Search for a target minimum direct gap among crystals that contain lead

The aim is to find, among 9 crystals that contain lead, one with a minimum direct gap of 1.47 eV within 0.10 eV. Candidates are calculated one after the other with B3LYP in VASP 6.6.1. The structures used here had been relaxed with PBE in a previous step.

For all candidates, the mean atomic mass is known in advance:

```
candidate   structure  mean atomic mass (u)
SrZrTiPbO6         Pm                 52.99
BaZr2PbO6      P4/mmm                 62.30
HfTiPb2S6        Pmm2                 83.31
PbS         rock salt                119.63
ZrPbSeO2       P4/mmm                 81.88
TiSnPb2O6        P4mm                 67.70
ZrAl2PbO6         R32                 44.84
HfTiPb2O6        P4mm                 73.68
ZrHfPb2O6      P4/mmm                 78.01
```

Earlier results for crystals that contain lead show that those with a higher mean atomic mass mostly have a smaller minimum direct gap. This trend guides the choice of candidates. For the first candidate, HfTiPb2O6, the minimum direct gap comes out as 4.49 eV. Being above the target, this calls for a higher mean atomic mass. PbS, at 119.63 u, gives 1.53 eV. With a result inside the tolerance, this is the crystal sought, found after two runs.